At which pressure the lattice parameter a of BaZrO3 (cubic perovskite) comes to 4.21 Å, within 0.01 Å, is settled here by calculations with PBE in SIESTA. Within this work, runs are possible at 0, 3, 6 and 12 GPa and at no other settings.

A first run is made at 0 GPa and gives 4.23 Å.

It is known that pressure usually shortens the lattice parameters. With the present value too high, the next run therefore uses 6 GPa, which yields 4.18 Å.

The last two runs, joined by a straight line, place the target at about 2.4 GPa. At 3 GPa, the nearest setting to that, the result is 4.21 Å.

The tolerance is satisfied at this point, which concludes the search.